Screening crystals of four elements for a target elastic constant C11

Among 13 crystals of four elements, I am looking for one with an elastic constant C11 of 106 GPa, within 10 GPa. I calculate the elastic constant C11 one candidate at a time with PBEsol in VASP. Earlier calculations already provide the formation energy of each candidate. I list these values here.

| candidate | formation energy (eV/atom) |
|---|---|
| CaTaNO2 (P4/mmm) | -2.3808 |
| Ga2In3Sb2As3 (R3m) | -0.1352 |
| Sr2ZrSnO6 (Fm-3m) | -2.8632 |
| Cu2ZnSnS4 (I-42m) | -0.4866 |
| Hf2TaC2N (P3m1) | -1.1917 |
| Mg2ZrTiO6 (P4/mmm) | -2.5854 |
| ScAlGa2N4 (P-42m) | -1.0463 |
| Ba2ZrPdO6 (Fm-3m) | -2.5169 |
| InBAsN (R3m) | -0.1291 |
| AlGaIn2As4 (P-42m) | -0.2668 |
| MgZn2TeS2 (P3m1) | -0.8208 |
| MnZnC2O6 (R-3) | -1.4857 |
| Al4Bi2SbAs (P-42m) | -0.0493 |

Among crystals of four elements, earlier results show that a higher formation energy mostly goes with a lower elastic constant C11. I let this guide which candidate to try.

First I calculated Sr2ZrSnO6, and the elastic constant C11 is 319 GPa. Since the result is too high, I moved to MnZnC2O6, whose formation energy is higher at -1.4857 eV/atom. The result is 234 GPa. Above target, so the next candidate is Cu2ZnSnS4, with a higher formation energy of -0.4866 eV/atom. It gives 103 GPa. This crystal meets the target of 106 GPa, and I stopped the search here.